# Crystals of space group Cm: screening by effective electron mass

9 crystals of space group Cm. Looking for an effective electron mass of 0.5 mₑ (within 0.1 mₑ). One calculation per candidate, optB88-vdW in VASP 6.6.1. Note on geometry. Relaxed earlier with PBEsol, a different method.

Band gap of the candidates, from earlier calculations:

| candidate | band gap (eV) |
|---|---|
| Ga2SiGeO7 | 2.840 |
| Ge5Te2Se2S | 0.348 |
| Sc2SiGeO7 | 4.509 |
| YAl2Ga2InN6 | 1.656 |
| Al5In3Sb8 | 0.660 |
| Al2SiGeO7 | 3.751 |
| B4PN3 | 1.459 |
| YAlGaN3 | 1.857 |
| Cd5PbSe3S3 | 0.765 |

For crystals of space group Cm, a larger band gap mostly goes with a larger effective electron mass. That is from earlier results. We use it to pick the next candidate. Run 1 is YAl2Ga2InN6. Its effective electron mass comes out at 0.2 mₑ. Too low a result points to a larger band gap, and YAlGaN3, at 1.857 eV, is calculated next, yielding 0.2 mₑ. Under target, so larger band gap next. Candidate Al2SiGeO7, band gap 3.751 eV. Result: 0.5 mₑ. This is the one. We stop here.